Which of 10 crystals that contain nitrogen has an effective hole mass of 0.28 mₑ, within 0.02 mₑ? Candidates are calculated one by one, using optB88-vdW in VASP.

The table below lists the band gap of every candidate, as obtained in earlier calculations.

| candidate | structure | band gap (eV) |
|---|---|---|
| InBN2 | R3m | 0.812 |
| YGaN2 | R-3m | 1.673 |
| YScGaN3 | P3m1 | 0.898 |
| LiPN2 | I-42d | 3.898 |
| InBAsN | Amm2 | 0.710 |
| InBN2 | P-4m2 | 0.720 |
| GaBAsN | Amm2 | 1.433 |
| ScInN2 | R-3m | 1.889 |
| YScAlN3 | P3m1 | 0.421 |
| GaN | wurtzite | 1.758 |

For crystals that contain nitrogen, previous results indicate that the effective hole mass is mostly larger where the band gap is larger. The choice of the next candidate follows this trend.

The first candidate is YScGaN3, with an effective hole mass of 0.64 mₑ. The value exceeds the target. We therefore moved to InBAsN, whose band gap is smaller at 0.710 eV, and obtained 0.19 mₑ. The value falls short of the target. We therefore moved to InBN2 (R3m), whose band gap is larger at 0.812 eV, and obtained 0.32 mₑ. Since the value is too high, the search moves to a smaller band gap and takes InBN2 (P-4m2) (0.720 eV), which yields 0.29 mₑ. This crystal fits the target, and the search stops here.